# Target density for GeSnPb3C3 (Pmm2): search over strain along [100] under uniaxial stress

This search targets a density of 8.563 g/cm³, within 0.004 g/cm³, for GeSnPb3C3 (Pmm2), varying the strain along [100] under uniaxial stress. All runs use r2SCAN in VASP. Calculations are available only at the following settings: -2.25, -1.5, -0.75 and 0 %.

At 0 %, the first run yields 8.506 g/cm³. It is known that stretching a crystal usually lowers its density. As the value was too low, the search moved to -0.75 %, and the result was 8.537 g/cm³. The linear estimate from the last two runs is about -1.38 %. The run is made at -1.5 %, the nearest available setting, and gives 8.565 g/cm³. This is within the tolerance, and the search was stopped after three runs.